Question: which of 10 crystals that contain selenium reaches a band gap of 4.5 eV, to within 0.1 eV? Candidates are run one after another with r2SCAN0 in VASP. Before these calculations, all structures had been relaxed with PBE.

The table below gives the known mean atomic mass of each candidate.

| candidate | structure | mean atomic mass (u) |
|---|---|---|
| HgCdSe2 | P3m1 | 117.74 |
| Zn6SeS5 | P3m1 | 52.63 |
| Rb5AuSe3 | P-62m | 95.69 |
| Na2NiH4Se2O10 | P-1 | 22.45 |
| Zn5TeSeS3 | R3m | 62.97 |
| CdHg3Te2Se2 | Cmm2 | 140.92 |
| Zn3CdSe2S2 | P3m1 | 66.33 |
| BeSe | zinc blende | 43.99 |
| Sc2GeSe4 | I-4m2 | 68.35 |
| Al2Ga2Se3S3 | P1 | 52.65 |

Earlier results for crystals that contain selenium show that those with a higher mean atomic mass mostly have a smaller band gap. This helps decide which candidate to try next.

We start with CdHg3Te2Se2, which gives 0.6 eV.

The result is below the target, so the next candidate should have a lower mean atomic mass. Al2Ga2Se3S3, with 52.65 u, comes out at 3.6 eV.

The last two results, joined by a straight line, point to a mean atomic mass near 26.17 u. Of the remaining crystals, Na2NiH4Se2O10 fits best (22.45 u). Its result is 6.1 eV.

Going by a linear estimate through the last two results, the target needs a mean atomic mass of about 41.78 u. Next is BeSe, closest at 43.99 u, which gives 4.5 eV.

So this is the crystal we were looking for.